The net spin moment per atom of crystals that contain manganese: looking for a target value

The question in this section is which of 12 crystals that contain manganese has a net spin moment per atom of 1.128 μB, to within 0.060 μB. The net spin moment per atom was calculated one candidate at a time with PBE in the unnamed code. Prior to the calculations reported here, each structure was relaxed with PBEsol.

The following table shows the density of states near the Fermi level of each candidate, which was obtained in earlier calculations.

```
candidate,DOS within 0.2 eV of the Fermi level (states/eV per atom)
Mn3Au2PtSb3 (P3m1),0.31
MnGaFeAs (P2_1),0.63
Mn3PtRu2Sb3 (P3m1),0.66
BaMnGe2 (I4/mmm),0.70
LaMnZn2 (P4/mmm),0.77
BaMnSn2 (I4/mmm),0.81
Mn3Co2PtSb3 (P3m1),0.43
Mn7Co (Cmmm),1.53
Mn3Cu2PtSb3 (P3m1),0.39
Mn3Ni2PtSb3 (P3m1),0.25
MnFeNi6 (Fm-3m),0.75
MnGaNi2 (Heusler),0.68
```

Previous results indicate that, for crystals that contain manganese, those with a higher density of states near the Fermi level tend to have a smaller net spin moment per atom. I used this to select the candidates. For the first candidate, BaMnGe2, the net spin moment per atom is 0.000 μB. The value is below the target, so the next candidate has a lower density of states near the Fermi level. This is Mn3Ni2PtSb3 (0.25 states/eV per atom), which gives 1.334 μB. Based on a straight line through the last two results, the density of states near the Fermi level needed is about 0.32 states/eV per atom. The closest remaining candidate is Mn3Au2PtSb3 (0.31 states/eV per atom), giving 1.523 μB. For Mn3Au2PtSb3 the value went the wrong way, which shows that the density of states near the Fermi level does not decide everything. The search carries on from here. Since the result is too high, I moved to MnGaFeAs, whose density of states near the Fermi level is higher at 0.63 states/eV per atom, and this gives 0.755 μB. The last two results give a linear estimate of about 0.47 states/eV per atom for the density of states near the Fermi level. Among those left, Mn3Co2PtSb3 comes nearest at 0.43 states/eV per atom, and its result is 1.116 μB. This is close enough to 1.128 μB to meet the tolerance, so this crystal is the one that was wanted.